Which of 8 crystals that contain selenium has an effective hole mass of 0.43 mₑ, within 0.01 mₑ? The effective hole mass is calculated for one candidate at a time with revPBE+D3(BJ) in CP2K 2026.2.

The band gap of each candidate has been calculated before. The table that follows reports these results.

| candidate | band gap (eV) |
|---|---|
| Zn5CdSeS5 (P3m1) | 1.42 |
| AgBiTeSe (R3m) | 0.59 |
| Zn2Cd3SeS4 (R3m) | 0.72 |
| CdPbTeSe (P3m1) | 0.63 |
| As2Se3 (C2/m) | 0.32 |
| Mg5TeSe4 (I-4m2) | 2.02 |
| Cd5TeSe4 (I-4m2) | 0.58 |
| LiGaSe2 (Ima2) | 0.46 |

In earlier results for crystals that contain selenium, the band gap and the effective hole mass mostly rise together, so a larger band gap points to a larger effective hole mass. This rule informs the choice.

For As2Se3, the first candidate, the calculation yields 0.20 mₑ. The result falls short of the target. We therefore turn to Zn5CdSeS5, whose band gap of 1.42 eV is larger. Its value is 0.43 mₑ. This value is close enough to the target of 0.43 mₑ. The search among the crystals ends here.